Using PBEsol in VASP, we determined the share of Pt replaced by Ni required for the volume per atom of PtAs2 (Pa-3) to equal 17.79 Å³ within 0.10 Å³. Runs are available at 0, 25, 50, 75 and 100 % and at no other settings.

The first run was performed at 50 % and gave 16.74 Å³. With the value too low and only one run available, the direction was uncertain, so a second calculation was carried out at 25 %. It gave 17.31 Å³. From a linear estimate through the last two runs, the target should be reached at roughly 4 %. At 0 %, the closest accessible setting, the value was 17.85 Å³. The result is within the tolerance, and no further runs were needed. In total the search took three runs.

The runs set out above are listed again below, in the order in which they were completed.

```
share replaced (%)  volume per atom (Å³)
50                                 16.74
25                                 17.31
0                                  17.85
```